# Finding the biaxial strain in the (0001) plane at which ZrHf3WMoN6 (R3) reaches a target mean nearest-neighbour distance

The question is at which biaxial strain in the (0001) plane the mean nearest-neighbour distance of ZrHf3WMoN6 (R3) reaches 2.2075 Å, within 0.0010 Å. We answer it with PBEsol calculations in the unnamed plane-wave code. The settings we can actually compute are -1.2, 0, +1.2 and +2.4 %, and no others.

Starting from +1.2 %, we obtain 2.2275 Å. We are too high at the moment. We know that stretching a crystal usually moves its atoms apart. That points to -1.2 %, which gives 2.2077 Å. That is inside the tolerance. No further runs are needed.